At which biaxial strain in the (10-10) plane does the mean nearest-neighbour distance of Ga7As2P5 (R3m) come to 2.406 Å, within 0.002 Å? Calculations with SevenNet-0 in SevenNet 0.13.0 are used to answer this. No runs can be made at settings other than -1.5, 0, +1.5 and +3 %.

Starting at 0 %, the result is 2.387 Å. So far the result is too low. It is known that stretching a crystal usually moves its atoms apart. This points to +3 % as the next setting, and it gives 2.406 Å. The result lies close enough to the target of 2.406 Å, so no further run is needed.